The aim of this search is to identify, among 10 crystals of space group Pbam, one whose band gap equals 6.4 eV to within 0.2 eV. Each candidate was calculated individually with GPAW at the HSE06@PBE level. Structural relaxation had been carried out with PBEsol before the present calculations. The table below lists the candidates together with their mean atomic mass, which is known in advance.

```
candidate  mean atomic mass (u)
Ca2SnO4                   37.55
Cs2HgTe2                 144.32
Cd2SiO4                   45.27
RbTe                     106.53
Cs2HgSe2                 124.87
Na2MgCl4                  30.30
Zn2SiO4                   31.83
K4PbI6                   102.27
Mg2SiO4                   20.10
Ta2O5                     63.13
```

The choice of the next candidate draws on earlier results for crystals of space group Pbam, in which a higher mean atomic mass was mostly accompanied by a smaller band gap.

Starting with K4PbI6, the calculated band gap is 3.9 eV. This is too low, so a crystal with a lower mean atomic mass was chosen next: Zn2SiO4, with a mean atomic mass of 31.83 u. It gives 4.2 eV. The value lies below the target. The next candidate, Mg2SiO4, has a lower mean atomic mass of 20.10 u and yields 6.5 eV. This crystal is therefore the one sought, and the search ends here.